Which of these 11 crystals of space group Pm has a density of 9.757 g/cm³, within 0.200 g/cm³? I calculated the density one candidate at a time with PBEsol in SIESTA. The mean atomic mass is already known for each candidate:

| candidate | mean atomic mass (u) |
|---|---|
| Al4Ni3Pt | 59.89 |
| TiPd3Si3Ge | 65.50 |
| TiPt3Si3Ge | 98.75 |
| MgZn2CdS4 | 49.46 |
| Al4CoNiPt2 | 76.96 |
| TiNi3Si3Ge | 47.60 |
| Mg2Sc2AlGaO8 | 25.94 |
| Ti3Si3N8 | 24.28 |
| ZrNiSiGe | 62.66 |
| AlGa3SbAs3 | 72.83 |
| AlIn5B2P8 | 54.41 |

Earlier results for crystals of space group Pm show that those with a higher mean atomic mass mostly have a higher density as well. That guides which candidate to try. I started with AlGa3SbAs3, which gives a density of 4.931 g/cm³. That's too low, so next is a crystal with a higher mean atomic mass: TiPt3Si3Ge, at 98.75 u. It gives 10.567 g/cm³. The result is above the target, so the next candidate should have a lower mean atomic mass. Al4CoNiPt2 has 76.96 u and comes out at 9.696 g/cm³. That is the one. Finished after three runs.